## Selection from crystals of space group C2 by band gap

We search 12 crystals of space group C2 for one with a band gap of 4.400 eV to within 0.200 eV, computing each candidate in turn with r2SCAN in VASP. Prior relaxation of the structures used PBEsol.

Each candidate's mean atomic mass, known in advance, is given in the table.

```
candidate   mean atomic mass (u)
KCrAs2S7                   42.31
TiNbSi2Ge2                 57.03
Al5Sb2AsN2                 48.14
KLiNb2O6                   32.78
TiSi3O8                    21.68
Ta2Pb3O8                   85.50
Nb2Pb3O8                   71.95
ZrTi2O6                    31.44
Si2Se3S                    54.19
MgGePb2N4                  70.92
Zr2SiGeO8                  34.26
V2Pb3O8                    65.50
```

Prior data on crystals of space group C2 link a higher mean atomic mass with a smaller band gap in most cases. This relation directs the search. First, TiSi3O8 is calculated, yielding 4.896 eV. To lower the result, the search moves to a higher mean atomic mass with ZrTi2O6 (31.44 u), which gives 4.263 eV. No further candidates need to be examined, since this crystal meets the tolerance.